Among 12 crystals that contain cadmium, one was sought whose formation energy came to -2.6771 eV/atom, to within 0.0800 eV/atom. The candidates were calculated one by one with optB88-vdW, using SIESTA.

Previous calculations supplied the volume per atom of all candidates, which are set out in the following table.

| candidate | volume per atom (Å³) |
|---|---|
| Cd2AsBr (R3m) | 30.78 |
| ZnIn4CdO8 (F-43m) | 13.98 |
| CdSnS2 (P-6m2) | 31.17 |
| TaVCdO6 (Cm) | 12.71 |
| Ca2ZnCdO4 (P4/mmm) | 12.95 |
| La2MgCdAg4 (P4/mmm) | 23.38 |
| CdAsSe3 (R-3) | 25.92 |
| Cd2SiGeN4 (I-4) | 12.90 |
| CdO (rock salt) | 13.49 |
| La2CdP2Te (P-6m2) | 34.85 |
| Mg2Cd2TeS3 (P3m1) | 26.98 |
| Be2CdHgS4 (P3m1) | 19.86 |

For crystals that contain cadmium, earlier work had found that the formation energy tended to be higher when the volume per atom was larger. This served as a guide in choosing candidates. Starting with Cd2SiGeN4, the calculation gave -0.4999 eV/atom. The result exceeded the target, and a candidate with a smaller volume per atom was chosen, TaVCdO6 at 12.71 Å³. This gave -2.7048 eV/atom. This crystal was therefore the one sought, and the search ended after two runs.